**Searching point defects in crystals that contain selenium for a target change in volume per atom**

Among 13 point defects in crystals that contain selenium, one with a change in volume per atom of 3.0 % (tolerance 0.2 %) is sought. Each candidate is calculated in turn with PBE+D3(BJ) in VASP. Earlier calculations give the distance to the site's neighbours of each candidate:

\begin{tabular}{lrrr}
\hline
candidate & crystal structure & defect & mean distance to neighbours (Å) \\
\hline
ZrHf3Se8 & P-3m1 & 4.17\% I & 2.9762 \\
ScNbSe2S2 & P3m1 & As-doped, cell of 24 atoms & 2.6189 \\
TiSn3Se5S3 & P3m1 & Ga-doped, cell of 36 atoms & 2.5584 \\
GaIn3Te2Se2 & P3m1 & Hg-doped, cell of 32 atoms & 2.8281 \\
Re2SeS3 & Pm & Bi-doped, cell of 24 atoms & 2.8709 \\
Mo2SeS3 & R3m & Fe-doped, cell of 24 atoms & 2.3328 \\
GaIn3Se4 & P3m1 & 25\% Sb, −2\% biaxial strain in the (0001) plane & 2.9156 \\
Ga4Te3Se & P3m1 & Sb-doped, cell of 32 atoms & 2.5978 \\
MoTeSe & P-6m2 & Cl-doped, cell of 24 atoms & 2.5026 \\
Sn4Se3S5 & Pm & I-doped, cell of 24 atoms & 3.0344 \\
Mo2TeSe2S & P3m1 & 12.5\% As & 2.5166 \\
WMoSe2S2 & P3m1 & Cl-doped, cell of 24 atoms & 2.5096 \\
GaInSe2 & R3m & Br-doped, +2\% biaxial strain in the (0001) plane, cell of 28 atoms & 2.7289 \\
\hline
\end{tabular}

In earlier results for point defects in crystals that contain selenium, distances to the site's neighbours and changes in volume per atom mostly rise together, a larger distance to the site's neighbours going with a larger change in volume per atom. This guides the choice. The first run, for Br-doped GaInSe2, gives 0.4 %. The result is too low. ZrHf3Se8 with 4.17% I, with the larger distance to the site's neighbours of 2.9762 Å, follows and gives 1.0 %. Below the target, so a larger distance to the site's neighbours is needed: I-doped Sn4Se3S5, at 3.0344 Å, gives 2.9 %. The result meets 3.0 % within the tolerance, and this crystal is the one looked for.